**Determination of the biaxial strain in the (001) plane that gives CdS (zinc blende) a specified volume per atom**

To establish the biaxial strain in the (001) plane that gives CdS (zinc blende) a volume per atom of 24.135 Å³, within 0.020 Å³, a series of PBEsol calculations is run in GPAW 26.7.0. Calculations are available only at -3, -2, -1 and 0 %.

The search begins at 0 %, where the result is 24.605 Å³. The value obtained so far is too high. Since stretching a crystal usually gives it more volume, the next setting is −2 %, which gives 24.315 Å³. A straight line through the two most recent results suggests the target near −3.2 %. The closest available setting is at −3 %, and there the value is 24.147 Å³. This satisfies the tolerance. The search therefore ends, having required three runs in total.